This search varies the pressure for AlP (zinc blende). The target volume per atom is 19.29 Å³, within 0.06 Å³. Each run is a calculation with RPBE+D3 in VASP. Only the settings 0, 1.5, 3 and 6 GPa can be computed.

The first run, at 0 GPa, gives 20.56 Å³. The value is too high. We know that pressure lowers the volume per atom. So we move to 3 GPa. The result is 19.90 Å³. A straight line through the last two runs reaches the target at about 5.8 GPa. The nearest available setting is 6 GPa. It gives 19.33 Å³. This is close enough. The search stops.